The task is to pick, from 9 crystals that contain tantalum, one with a maximum zone-centre phonon frequency without LO shift of 229.88 cm⁻¹, allowing 20.00 cm⁻¹ either way. The maximum zone-centre phonon frequency without LO shift of each candidate is calculated with revPBE in SIESTA 5.4.2, one at a time.

For each candidate, the mean nearest-neighbour distance is known from previous calculations. These values are collected here.

| candidate | mean nearest-neighbour distance (Å) |
|---|---|
| TaNbP2 (Imm2) | 2.545 |
| TaC (rock salt) | 2.245 |
| TaZn2 (cubic Laves) | 2.674 |
| Ta2NbC3 (P-6) | 2.173 |
| KLiTa2O6 (R3) | 2.028 |
| TaGe (zinc blende) | 2.548 |
| Ta2Nb (CdI2 type) | 2.987 |
| TaNb (CsCl type) | 2.884 |
| TaCrC2 (P4/mmm) | 2.179 |

Our choice was guided by earlier results for crystals that contain tantalum, which show that those with a larger mean nearest-neighbour distance mostly have a lower maximum zone-centre phonon frequency without LO shift.

1. The first candidate is Ta2NbC3, and its maximum zone-centre phonon frequency without LO shift comes out as 772.44 cm⁻¹.
2. Since we are above the target, we look for a larger mean nearest-neighbour distance. For TaNb it is 2.884 Å, and the result is 187.73 cm⁻¹.
3. We need to bring the value up, so the next crystal should have a smaller mean nearest-neighbour distance. We pick TaGe (2.548 Å) and get 240.60 cm⁻¹.

This crystal is therefore the one we set out to find, with 229.88 cm⁻¹ as the target, and no further candidates needed checking.